At what pressure does the density of NaNO3 (R-3c) reach 2.754 g/cm³, within 0.020 g/cm³? Calculations with LDA in CP2K answer this question. Runs are possible at 0, 2.5, 5 and 7.5 GPa and at no other setting.

The search starts at 0 GPa, where the value is 2.483 g/cm³.

The value so far is too low. It is known that pressure raises the density. The next setting is therefore 5 GPa, on the side this points to. It gives 2.757 g/cm³.

This meets the target of 2.754 g/cm³. The setting is 5 GPa, with a value of 2.757 g/cm³, found after two runs.